Finding the biaxial strain in the (001) plane that gives Be2GeSnAs4 (I-4) a chosen mean nearest-neighbour distance

The goal is a mean nearest-neighbour distance of 2.314 Å for Be2GeSnAs4 (I-4), with a tolerance of 0.001 Å. We vary the biaxial strain in the (001) plane and calculate each case with HSE06 in the unnamed code. The choice is restricted. Runs are possible at -1, 0, +1 and +2 %, and not at values in between.

At 0 %, the starting point, the value comes out as 2.324 Å.

Here the result is too high. Since stretching a crystal usually moves its atoms apart, we can tell where to look rather than guess. The next run uses -1 %, and it yields 2.315 Å. That is close enough to 2.314 Å, and we can stop here.